# Determination of the pressure at which AlGaIn2S6 (P-6m2) attains a prescribed mean nearest-neighbour distance

The pressure at which the mean nearest-neighbour distance of AlGaIn2S6 (P-6m2) reaches 2.446 Å, within 0.002 Å, is determined from calculations with PBEsol in SIESTA. Only the settings 0, 1, 2 and 4 GPa could be sampled in the runs.

Starting at 1 GPa, the calculation yields 2.435 Å.

The last value was found to be too low. This points to the side of 0 GPa, because pressure usually brings the atoms closer together, and a value of 2.445 Å was obtained with that setting.

The target value, 2.446 Å, is thus reached within the tolerance, and the search was stopped.